# Formation energy of crystals that contain molybdenum: locating a target value

Problem: which of 9 crystals that contain molybdenum has a formation energy of -0.77 eV/atom, within 0.02 eV/atom? The formation energy is calculated with PBE+D3(BJ) in VASP 6.6.1, one candidate at a time. Previous calculations provide the volume per atom of all candidates. They are collected in the following table.

```
candidate,structure,volume per atom (Å³)
WMoSe4,P-6m2,19.804
W2Mo2TeSe7,P3m1,20.324
VWMo2Se8,Pm,19.574
TiMoSe4,P-3m1,20.319
TiMoS4,Cm,17.322
TaMoS4,Cm,17.779
W2Mo2SeS7,P3m1,17.628
Mo4Se3S5,P3m1,18.144
ZrMoTe4,Pmn2_1,25.904
```

In earlier results for crystals that contain molybdenum, the volume per atom and the formation energy mostly rise together: a larger volume per atom, a higher formation energy. This trend guides the search among the candidates.

The search begins with TiMoS4, which gives -1.07 eV/atom.

Too low. Next is a crystal with a larger volume per atom, namely TiMoSe4 (20.319 Å³), which gives -0.82 eV/atom.

The linear estimate from the last two results is a volume per atom of about 20.918 Å³. The closest remaining candidate is W2Mo2TeSe7, at 20.324 Å³, which gives -0.54 eV/atom.

After three runs, the search stops here. The rule and the results so far place the volume per atom of the wanted crystal between 20.319 Å³ and 20.324 Å³. No untried candidate has a volume per atom in that range. The closest value came from TiMoSe4, with -0.82 eV/atom.